Target: a minimum direct gap of 0.520 eV for GeSb2Te4 (single layer), within 0.009 eV. The setting varied is biaxial strain in its plane, and each run is carried out with rSCAN in VASP 6.6.1. Runs are possible at -2, -1, 0, +1 and +2 % and at no other setting.

We start at 0 %, which gives 0.612 eV. The result exceeds the target. To establish the direction, a further run is made at −2 %, returning 0.703 eV. The last two runs, joined by a straight line, point to about +2.0 %. Running at the nearest available setting, +2 %, gives 0.519 eV. With this value inside the tolerance, the workflow finishes.